Screening films that contain antimony by ionisation energy

Among 10 films that contain antimony, one with an ionisation energy of 6.91 eV (tolerance 0.08 eV) is sought. Each candidate is calculated separately, PBEsol in VASP. Earlier calculations give the band gap of each candidate:

| candidate | crystal structure | film | band gap (eV) |
|---|---|---|---|
| GaInSb2(11-20) | P3m1 | 4.4 Å | 1.256 |
| Al3Sb2As(11-20) | P3m1 | 10.6 Å | 0.489 |
| Sb4AsPS4(010) | Cm | 5.9 Å | 0.497 |
| GeSb2Se4(11-20) | R-3m | 7.6 Å | 0.568 |
| Ga2In2Sb3P(11-20) | – | 9 Å, P at the surface | 1.065 |
| AlGaInBiSb4(100) | I-4 | 6.4 Å | 0.646 |
| Al6SbAs5(10-10) | P31m | 6.1 Å | 0.732 |
| Ga4Sb2AsN(11-20) | – | 8 Å, N at the surface | 0.288 |
| SrBiSbO6(11-20) | P312 | 8.2 Å | 0.990 |
| NaSbO3(11-20) | R-3 | 8.0 Å | 1.909 |

Among films that contain antimony, a larger band gap has mostly gone with a higher ionisation energy in earlier results. The search uses this to pick candidates.

The search starts at GaInSb2(11-20), which gives an ionisation energy of 5.07 eV. Too low, so a crystal with a larger band gap is next: NaSbO3(11-20) (band gap 1.909 eV). It gives 6.89 eV. This crystal meets the target within the tolerance. The search stops here.